For ZnCoTe2 (P3m1), the task is to find the biaxial strain in the (11-20) plane at which the volume per atom comes to 26.947 Å³, give or take 0.040 Å³. The runs were done with MACE-MPA-0 in MACE 0.3.16. Keep in mind that we can only run the calculations at -1.5, -0.75, 0, +0.75 and +1.5 %, so the answer has to be one of those settings.

At 0 %, the starting point, the result is 26.751 Å³. The current result is too low, and stretching a crystal usually gives it more volume. Putting those two together, the next setting to try was +0.75 %. It gave 26.948 Å³.

That is within the tolerance, so the search stops here. To hit 26.947 Å³ exactly, interpolation between the runs suggests a setting near +0.746 %.